This brief looks for the biaxial strain in the (0001) plane at which TaWSeS3 (P3m1) has a strain normal to the plane of −0.562 %, to within 0.060 %. The calculations use PBE+D3(BJ) and are run with VASP 6.6.1. For reference, the available settings are -2, -1, +1 and +2 %, and no others.

The first run, at −1 %, gives 0.295 %. A value that is too high calls for a change of setting, and a crystal that is stretched in a plane usually gets thinner across it. The next choice is +1 %, with a result of −0.279 %.

A linear estimate based on the two most recent runs points to about +2.0 %. Running at the nearest setting, +2 %, gives −0.530 %. This lies within the tolerance, so the search ends after three runs.